Calculations with PBE+D3(BJ) in VASP 6.6.1 were used to find the biaxial strain in the (001) plane that brings the volume per atom of SbSBr (Pnma) to 26.25 Å³ within 0.03 Å³. The computed settings are restricted to 0, +0.75, +1.5 and +2.25 %.

The initial calculation at 0 % yields 26.05 Å³. Because stretching a crystal usually gives it more volume and the present value is too low, setting +1.5 % was taken next. It gave 26.45 Å³. From a straight line through the previous two runs, the target is expected at about +0.75 %. The next run was therefore made at +0.75 % and gives 26.25 Å³. This value lies within the tolerance of the target, and the search stops here.